**Strain along [111] under uniaxial stress as a control parameter for the volume per atom of CsHgBr3 (cubic perovskite)**

At which strain along [111] under uniaxial stress does the volume per atom of CsHgBr3 (cubic perovskite) reach 34.65 Å³, within 0.02 Å³? This section answers the question with PET-MAD-S 1.6 calculations in UPET 0.3.1. Calculations are available only at -3, -2, -1 and 0 %.

At 0 %, the starting point, the value is 35.01 Å³.

It is known that stretching a crystal usually gives it more volume. Given a result that is too high, the search continued with −1 %, which gave 34.88 Å³.

A straight line through the last two runs reaches the target at about −2.8 %. The nearest available setting is −3 %, which gives 34.64 Å³.

The result is close enough to 34.65 Å³ to lie within the tolerance, so the search stops here.